At which strain along [100] under uniaxial stress does the band gap of MoO3 (P2_1/m) come to 2.53 eV, to within 0.06 eV? Calculations with HSE06 in VASP 6.6.1 are used to find out. The input structures were relaxed with r2SCAN+rVV10 prior to this work. Calculations are available only at the following settings: -3, -1.5, 0, +1.5 and +3 %.

At +3 %, the calculated value is 3.80 eV.
Run 1 was made at an extreme setting. Its result exceeds the target, which leaves the settings on one side as the only candidates. 0 % follows and yields 3.23 eV.
A straight line through the last two points meets the target at about -3.7 %, so the next run is at -3 %, the nearest available setting. It gives 2.51 eV.
The result is within the tolerance, so no further runs are needed. Total: three runs.